Problem: at which biaxial strain in the (100) plane does the density of InNi6As (P4/mmm) reach 9.223 g/cm³, to within 0.010 g/cm³? We answer this with PBE calculations in VASP. Keep in mind that calculations are available only at -1.2, 0, +1.2 and +2.4 %, so the answer has to be one of these settings.

At 0 %, the first calculation yields 9.140 g/cm³.

So far the result is too low. Recall that stretching a crystal usually lowers its density. Following that, we try -1.2 % next and obtain 9.226 g/cm³. The target is met within the tolerance, and the search is complete.